# The mean nearest-neighbour distance of GeC (zinc blende) as a function of biaxial strain in the (110) plane: locating a target value

We look for the biaxial strain in the (110) plane that brings the mean nearest-neighbour distance of GeC (zinc blende) to 1.956 Å, allowing a tolerance of 0.002 Å. The calculations use LDA in GPAW 26.7.0. Calculations are available only at -2.25, -1.5, -0.75 and 0 %, so the answer has to be one of these settings.

A first calculation at 0 % yields 1.967 Å. −1.5 % is the next choice: the value is too high, and stretching a crystal usually moves its atoms apart. It yields 1.944 Å. The linear estimate from the last two runs is about −0.72 %. The nearest setting we can use is −0.75 %, giving 1.956 Å. We stop here, since 1.956 Å at −0.75 % lies within the tolerance. This took three runs.

The complete sequence of runs is set out in the following table.

```
strain (%),mean nearest-neighbour distance (Å)
0,1.967
-1.5,1.944
-0.75,1.956
```